The aim is to find, among 9 crystals that contain zirconium, one with a formation energy of −0.677 eV/atom to within 0.090 eV/atom. Each candidate was calculated in turn with r2SCAN in VASP. The table gives the mean nearest-neighbour distance of each candidate, taken from earlier calculations.

```
candidate      structure  mean nearest-neighbour distance (Å)
ZrHfNb4C2N4         C2/m                               2.2019
ZrSn2Pb3O9          Cmmm                               2.1785
Zr5AuSn3        P6_3/mcm                               2.9121
Li2ZrO3             C2/c                               2.0757
ZrSnPb2O6           I4/m                               2.1838
ZrHfO4              Pban                               2.0498
ZrHfSnPb3O9           Pm                               2.1037
ZrTi2TaSi4Ge4       C222                               2.5953
ZrHf2Pb3O9        P4/mmm                               2.2319
```

Earlier results for crystals that contain zirconium suggest that the formation energy is mostly higher where the mean nearest-neighbour distance is larger, and the search uses this as a guide.

We began with ZrHf2Pb3O9, which gives −2.787 eV/atom. Below the target, hence a larger mean nearest-neighbour distance: Zr5AuSn3, with 2.9121 Å, gives −0.659 eV/atom. That identifies the crystal sought, and no further candidates are needed.